At which biaxial strain in the (100) plane does the in-plane stress of BaSrRu2O6 (Amm2) reach -3.513 GPa? We allow a tolerance of 0.400 GPa and find the answer with MACE-MPA-0 calculations in MACE 0.3.16. To answer this, we work with a short list of settings: -1.5, -0.75, +0.75 and +1.5 %. No other settings can be used for the runs.

The search starts at +1.5 %, where the result is 3.529 GPa. At this point the result is too high. Here a basic fact helps us: more stretching needs more tensile stress. Following it, we choose -0.75 % for the next run and obtain -1.785 GPa. A straight line through the last two runs reaches the target at about -1.48 %. The nearest setting available is -1.5 %, and it gives -3.600 GPa. This is close enough to the target of -3.513 GPa, so the search ends after three runs.